# Searching crystals of space group R3m for a chosen elastic constant C44

Which of 17 crystals of space group R3m has an elastic constant C44 of 158.72 GPa, within 6.00 GPa? To find out, we calculate the elastic constant C44 with GFN1-xTB in tblite 0.8.0, one candidate at a time. Previous calculations provide a starting point: the mean nearest-neighbour distance of each candidate, shown here.

```
candidate    mean nearest-neighbour distance (Å)
AlB4As4N                                   1.939
Si3Ge7                                     2.476
Al3GaAs3P                                  2.411
Ga4SbAs2P                                  2.490
Al3Ga4InAs8                                2.443
Al5B2As5P2                                 2.253
Ga7As5P2                                   2.470
AlGa3SbP3                                  2.444
GaIn6P7                                    2.545
AlB4N5                                     1.584
Al4In3As3P4                                2.431
B2PN                                       1.698
Si7GeSn2                                   2.438
ZrSi4GeN8                                  1.892
HfTi3CN3                                   2.088
Al4Ga3As7                                  2.437
Al4AsP3                                    2.390
```

Past results for crystals of space group R3m point the way, since a larger mean nearest-neighbour distance in these crystals has mostly come with a lower elastic constant C44. First up is HfTi3CN3, and its elastic constant C44 is 109.03 GPa. Since the value falls short, we look for a smaller mean nearest-neighbour distance and choose ZrSi4GeN8, with 1.892 Å. Its result is 128.06 GPa. That falls short of the target, which points to a smaller mean nearest-neighbour distance. The choice is B2PN, with a mean nearest-neighbour distance of 1.698 Å, and it comes out at 161.16 GPa. That settles it: this crystal is the one we were after.